**Determination of the pressure at which Ga2B3P2N3 (Cm) attains a specified band gap**

The aim is a band gap of 0.90 eV (tolerance 0.01 eV) for Ga2B3P2N3 (Cm), to be reached by adjusting the pressure. All runs are carried out with VASP at the PBE level. No settings other than 0, 5, 10 and 15 GPa are available for runs.

The first run, at 0 GPa, gives 1.08 eV.

At the outermost setting used in the first run, the value came out too high, which leaves only the settings on one side. Of these, 5 GPa is taken next and gives 1.02 eV.

The last two runs, joined by a straight line, put the target at roughly 15.0 GPa. The run is made at 15 GPa, the nearest available setting, and gives 0.89 eV.

The target of 0.90 eV is thus reached within the tolerance, and the search ends here.